# Picking out one of the crystals that contain cobalt by its effective electron mass

Goal: find a crystal among 13 crystals that contain cobalt with an effective electron mass of 2.256 mₑ ± 0.070 mₑ. Each candidate gets its own PBEsol run in the unnamed code. Earlier calculations give the band gap of every candidate, listed below.

| candidate | band gap (eV) |
|---|---|
| Hf2CoCuGe2 (R3m) | 0.796 |
| ZrTiCo2Sb2 (P-4m2) | 1.001 |
| MgCoGeO4 (Imma) | 0.551 |
| Ti4Co4Sb3As (P-43m) | 1.141 |
| Zr3TiCo4Sb4 (P-43m) | 1.008 |
| Mg3CoO4 (Pm) | 0.596 |
| ZrCoSb (half-Heusler) | 1.078 |
| Ti4Co4SbAs3 (P-43m) | 1.229 |
| TiCoSb (half-Heusler) | 1.108 |
| Li3InCo2O6 (C2/m) | 0.946 |
| ZrTi3Co4Sb4 (P-43m) | 1.030 |
| LiScCo4Se8 (F-43m) | 0.551 |
| Zr2CoAuSn2 (R3m) | 0.852 |

Past results on crystals that contain cobalt point one way. A larger band gap usually comes with a larger effective electron mass, and that helps decide what to try.

First candidate: Zr3TiCo4Sb4. Its effective electron mass comes out at 1.771 mₑ. That's too low, so next is a crystal with a larger band gap: Ti4Co4Sb3As, at 1.141 eV. It gives 2.279 mₑ. This result fits, so this crystal is the answer and the search ends.